Here we have 9 crystals that contain sulfur, and we want the one whose Debye temperature is 284 K, give or take 7 K. The Debye temperature of each candidate gets calculated with PET-MAD-S 1.6 in UPET 0.3.1, one after the other.

Here is the volume per atom for every candidate, taken from earlier calculations:

\begin{tabular}{lr}
\hline
candidate & volume per atom (Å³) \\
\hline
InS (rock salt) & 22.389 \\
Lu4SeS3 (Pm-3m) & 20.054 \\
ZnS2 (Pa-3) & 17.470 \\
Zn2Cd2TeSe2S (Pmm2) & 26.151 \\
Ag3SI (R3) & 23.950 \\
Hg4Se3S (Cm) & 28.886 \\
Cu3AgGe4P4S4 (R3m) & 19.548 \\
Pb2SeS (C2/m) & 28.120 \\
SnSeS (Imma) & 25.265 \\
\hline
\end{tabular}

Here is what guides the choice: among crystals that contain sulfur, a larger volume per atom mostly goes with a lower Debye temperature, going by earlier results.

The search opens with Cu3AgGe4P4S4, with a Debye temperature of 332 K. The result exceeds the target, and the search turns to a larger volume per atom. The choice is InS, at 22.389 Å³, which yields 251 K. A straight line through the last two results puts the target at a volume per atom of about 21.232 Å³. Of the candidates left, Lu4SeS3 is nearest, at 20.054 Å³, and gives 286 K. Here we have it: this crystal is the one we wanted.